This search asks which of 9 crystals that contain lanthanum has a band gap of 2.5 eV, within 0.2 eV. We calculate the band gap with PBE in FLEUR MaX-R8.1, one candidate at a time. A prior relaxation with r2SCAN provides the crystal structures for these calculations.

We already know the mean atomic mass of every candidate, as the following table shows.

```
candidate	mean atomic mass (u)
LaPt3B (P6/mmm)	147.0
LaZn2 (Imma)	89.9
La2Hf2O7 (Fd-3m)	67.9
LaNbO4 (P-4m2)	49.3
SrLaPd4Ge4 (P4/mmm)	94.3
LaScO3 (R-3c)	46.4
KLaHfTiO6 (F-43m)	50.0
La2ScAlO6 (P4/mmm)	44.6
LaHg (CsCl type)	169.8
```

In earlier results, crystals that contain lanthanum whose mean atomic mass is higher mostly show a band gap that is smaller. The choice of candidates relies on this. LaPt3B comes first and gives a band gap of 0.0 eV. Too low, so we choose LaZn2, whose mean atomic mass is lower at 89.9 u. Its result is 0.0 eV. The result falls short of the target. We pick La2ScAlO6, with a lower mean atomic mass of 44.6 u, and obtain 3.0 eV. From a straight line through the last two points, the target lies at a mean atomic mass near 52.2 u. The nearest remaining crystal, KLaHfTiO6 at 50.0 u, returns 2.4 eV. The result falls within the tolerance of the target, so this crystal is the one sought, found after four runs.